## CsCdF3 (cubic perovskite): finding the biaxial strain in the (001) plane that gives a chosen minimum direct gap

Goal: find the biaxial strain in the (001) plane at which CsCdF3 (cubic perovskite) has a minimum direct gap of 4.576 eV (±0.020 eV). All runs used revPBE in SIESTA. The crystal structures used here were relaxed with PBEsol first. Runs are only available at -2, -1, 0, +1 and +2 %.

First run at 0 %, result 4.687 eV. Too high, but one run can't show which way to move. A second run at +2 %: 4.466 eV. The last two runs, joined by a straight line, put the target near +1.0 %. The closest available, +1 %, gives 4.577 eV. That is close enough, so the search stops after three runs.